I search for the biaxial strain in the (0001) plane that gives Na3Sb (P6_3/mmc) a density of 2.659 g/cm³ (tolerance 0.010 g/cm³), calculating with PBEsol in VASP. The settings available to me are -2, -1, 0, +1 and +2 %, and no others.

First run at +1 %: 2.707 g/cm³. The value so far is too high. Since stretching a crystal usually lowers its density, I moved to +2 %, which gives 2.659 g/cm³. Close enough to 2.659 g/cm³. I stop the search after two runs.